# Screening films that contain gallium by their ionisation energy

In this example we search among 9 films that contain gallium. The goal is an ionisation energy of 6.67 eV, within 0.06 eV. We run HISS calculations in the unnamed code, one candidate after another. Before these calculations, the structures were relaxed. The method used for that step was HSE06. Earlier calculations give the band gap of each candidate. The table below lists these values.

```
candidate          crystal structure    film  band gap (eV)
Ga2O3(100)                      Pbcn  14.7 Å            5.1
RbGaSbH(11-20)                  P3m1   8.7 Å            2.2
Zn2GaNO2(100)                 Cmc2_1   9.6 Å            3.7
GaAg2BS4(100)                    I-4  11.0 Å            2.5
GaBiO3(001)                     Pcca   9.9 Å            3.4
Ga2GeTe(110)                   I-42d  16.8 Å            1.3
Ga2In2Te5S(010)                   Cm   8.3 Å            2.3
SrAlGaSe4(100)                P4/nbm   3.8 Å            3.7
Al2Ga3SbP4(11-20)                R3m   7.9 Å            1.7
```

For films that contain gallium, a larger band gap mostly goes with a higher ionisation energy. Earlier results show this. It helps us pick the next candidate.

Our first choice is Al2Ga3SbP4(11-20). For it we obtain 5.71 eV. The target is higher than this. We move to a crystal with a larger band gap. That is GaAg2BS4(100), at 2.5 eV. The result is 6.65 eV. Here we have found the crystal we were looking for. No more candidates need checking.